I ask at which strain along [001] under uniaxial stress the transverse strain of Al4GaP4N (Imm2) reaches 0.369 %, within 0.070 %, and answer this with PBEsol calculations in Quantum ESPRESSO 7.5. Calculations were feasible at -2, -1, +1 and +2 % and at no other setting.

I begin at -2 %, where I find 0.690 %. At this point my result was too high. It is known that a crystal that is stretched in one direction usually shrinks across it, so the next setting I chose was -1 %, and it yielded 0.342 %. This matches the target of 0.369 % within the tolerance, so I stopped the search after two runs.